Here we ask which of 11 films with (10-10) faces comes within 0.1 eV of an ionisation energy of 4.5 eV. Calculations with PBEsol in VASP 6.6.1 are run for one candidate after another. The atomic positions and cell shapes were relaxed in advance, using PBE.

Here are the values of band gap for the candidates, known from earlier calculations.

```
candidate,crystal structure,film,band gap (eV)
MgZn3O4(10-10),–,"11 Å, Mg at the surface",1.2
LaCl3(10-10),P6_3/m,13.2 Å,3.7
Li3YBi2(10-10),P-3m1,8.1 Å,0.2
AlN(10-10),wurtzite,13.5 Å,2.7
Pb6SeS5(10-10),P-3m1,3.7 Å,0.9
MgS(10-10),P6_3mc,3.5 Å,1.1
GaAs(10-10),wurtzite,14.1 Å,0.6
ZnO(10-10),–,"11 Å, Zn at the surface",0.9
SiGe(10-10),wurtzite,"10.3 Å, H-capped",0.8
AlGa2In3As3P3(10-10),P31m,18.5 Å,0.6
InP(10-10),wurtzite,14.5 Å,0.8
```

For films with (10-10) faces, earlier results point to a simple trend: the band gap and the ionisation energy tend to rise together, so a larger band gap mostly means a higher ionisation energy. That trend guides our choice.

The first candidate is MgS(10-10), and its ionisation energy comes out at 4.8 eV.

The value lies above the target, so we turn to SiGe(10-10), whose band gap of 0.8 eV is smaller. It comes out at 4.4 eV.

This crystal matches the target of 4.5 eV, so the search ends after two runs.